Among 12 sheets that contain sulfur, we look for one whose ionisation energy is 6.381 eV, give or take 0.020 eV, using optB88-vdW in SIESTA 5.4.2 to calculate one candidate after another.

The table shows the mean nearest-neighbour distance for every candidate, taken from earlier calculations.

```
candidate          form  mean nearest-neighbour distance (Å)
HfS2       single layer                               2.5567
Pt2SnS6        2 layers                               2.4535
ZrSnS4     single layer                               2.5910
InS        single layer                               2.5781
ZrMoS4     single layer                               2.4783
NbS2Cl2    single layer                               2.3622
Al2SeS     single layer                               2.4230
ZrHfSe2S2  single layer                               2.5964
WS2        single layer                               2.4362
AlS        single layer                               2.3515
ZrHfS4         2 layers                               2.5585
SnS2       single layer                               2.6342
```

The search is guided by earlier results for sheets that contain sulfur, in which a larger mean nearest-neighbour distance usually came with a higher ionisation energy. Calculated first, SnS2 yields an ionisation energy of 7.002 eV. The result lies above the target. We move to a crystal with a smaller mean nearest-neighbour distance, Pt2SnS6 (2.4535 Å), and get 6.414 eV. If the last two results are joined by a straight line, the target falls at a mean nearest-neighbour distance of roughly 2.4434 Å. Of the remaining crystals, WS2 (2.4362 Å) is nearest, and it yields 6.043 eV. The search ends without a match. Going by the results so far and the rule that steered the search, the crystal sought should have a mean nearest-neighbour distance between 2.4362 Å and 2.4535 Å, yet none of the untried candidates falls in that range. The closest result came from Pt2SnS6, at 6.414 eV.